For BaSrTi2O6 (P4/mmm), runs with rigid-ion Morse in LAMMPS 22 Jul 2025 were used to locate the strain along [100] under uniaxial stress that gives a density of 5.542 g/cm³ ± 0.007 g/cm³. Calculations are available only at the following settings: -2.4, -1.2, 0, +1.2 and +2.4 %.

Starting at 0 %, the value obtained is 5.558 g/cm³.

As stretching a crystal usually lowers its density, and the value obtained so far was too high, the search continued with +1.2 %. The result was 5.524 g/cm³. No setting meets the tolerance. The target of 5.542 g/cm³ lies between the results for the neighbouring settings 0 % and +1.2 %, but neither is close enough. The closer of the two is 0 %, with 5.558 g/cm³. A straight line between the two results reaches the target at about +0.6 %.